I went looking among 15 sheets that contain selenium for one with an electron affinity of 4.93 eV (tolerance 0.05 eV), running VASP with r2SCAN on one candidate after another.

For each candidate, the band gap is known from calculations done before:

```
candidate	band gap (eV)
Zr4TeSe3S4	0.6
Ge6Pb2Se5S3	1.3
ZrHf3Se8	1.0
In3TeSeS	1.9
Zr2PtSe6	1.0
Zr3Te2Se3S	0.3
W2MoSe2S4	1.7
PdSe2	1.6
Bi2Sb4Te6Se3	0.8
PtSnSe4	1.1
Bi2Sb4Te3Se6	1.0
Pt3Se4S2	1.6
W3Se4S2	1.7
Bi2Sb4Se9	0.8
Sb2AsPSe8	0.7
```

I chose with one rule in mind: for sheets that contain selenium, earlier results show the band gap and the electron affinity mostly move in opposite directions, so a larger band gap points to a smaller electron affinity.

The first candidate was W2MoSe2S4. Its electron affinity is 4.02 eV. Too low. Next I took Bi2Sb4Te6Se3, whose band gap is smaller (0.8 eV), and got 4.54 eV. That was too low. I tried Zr3Te2Se3S next, with a band gap of 0.3 eV, which is smaller, and found 4.92 eV. So this is the crystal I was looking for, and I stopped after three runs.